### Controlling the lattice parameter a of Hg2BiBr (R-3m) through the pressure

To determine the pressure at which Hg2BiBr (R-3m) attains a lattice parameter a of 4.187 Å, within 0.020 Å, a series of PBE calculations was carried out in VASP 6.6.1. Only the settings 0, 2, 4 and 6 GPa can be examined, as the runs are restricted to these values.

At 0 GPa, the initial run yields 4.441 Å. Because pressure usually shortens the lattice parameters, a result that is too high points to the side of the range where 2 GPa lies, and the run at that setting gave 4.309 Å.

The straight line connecting the two latest results crosses the target at about 3.8 GPa, and the nearest available choice, 4 GPa, gives 4.193 Å. This lies within the tolerance, and the search ended there.